We look for the pressure at which TiTaO4 (Cmmm) has a lattice parameter b of 6.8110 Å. A difference of 0.0050 Å is allowed. The runs use SevenNet-l3i5 in SevenNet 0.13.0. We can only run the calculation at 0, 2.5, 5, 7.5 and 10 GPa. No other settings are available.

At 10 GPa, the first run gives 6.7179 Å. So far the result is too low. Because pressure usually shortens the lattice parameters, the next setting is 7.5 GPa. It gives 6.7374 Å. By a straight line through the last two runs, the target lies near -1.9 GPa. The nearest setting is 0 GPa. It yields 6.8126 Å. That is within the tolerance, so the search stops here.